### Finding the biaxial strain in the (11-20) plane at which MgCdSn2O6 (R3) reaches a target density

The question for MgCdSn2O6 (R3) is this: at which biaxial strain in the (11-20) plane does its density come to 6.432 g/cm³, within 0.020 g/cm³? Calculations with MACE-MPA-0 in MACE 0.3.16 will tell us. The only settings at which we can run the calculation are -2.4, -1.2, 0, +1.2 and +2.4 %.

At 0 %, the first calculation gives a value of 6.241 g/cm³. So far the result is too low. Physics tells us that stretching a crystal usually lowers its density, and following that hint we move to -1.2 %, where the value comes out at 6.335 g/cm³. By a linear estimate from the last two runs, the target should lie at about -2.4 %. The run at -2.4 %, the nearest setting available, gives 6.433 g/cm³. Since this is within the tolerance of the target, the search ends at this point.